The search covered 10 crystals of three elements, and the aim was a shear modulus of 82 GPa, within 2 GPa. The shear modulus was obtained for each candidate in turn with PET-OMat-S in UPET.

The mean nearest-neighbour distance of each candidate was known from earlier calculations and is listed in the following table.

```
candidate     structure  mean nearest-neighbour distance (Å)
Mn4Co3Ni         P4/mmm                                 2.48
Ni6Cu2C           Fm-3m                                 2.02
Al2CoNi            Cmmm                                 2.48
CoRuB              Fmmm                                 2.23
Ta3GeN             Cmcm                                 2.27
ReMoO6           P4/mbm                                 1.89
GdYAs2             R-3m                                 2.93
CuAgPt     half-Heusler                                 2.55
GePbC2           P6_3mc                                 2.07
FePdB2            I-4m2                                 2.00
```

For crystals of three elements, earlier work had found that the shear modulus tended to be lower when the mean nearest-neighbour distance was larger. This served as a guide in choosing candidates.

The first candidate was Ta3GeN, whose shear modulus came out at 79 GPa. The value lay below the target. The next candidate therefore had a smaller mean nearest-neighbour distance: CoRuB, with 2.23 Å, which gave 74 GPa. The result for CoRuB moved away from the target, against the rule of thumb, so the mean nearest-neighbour distance was not all that counted. The search went on. As the value was below the target, GePbC2 was calculated next, having a smaller mean nearest-neighbour distance, 2.07 Å. It gave 83 GPa. This result met the target of 82 GPa within the tolerance, so the crystal sought had been identified after three runs.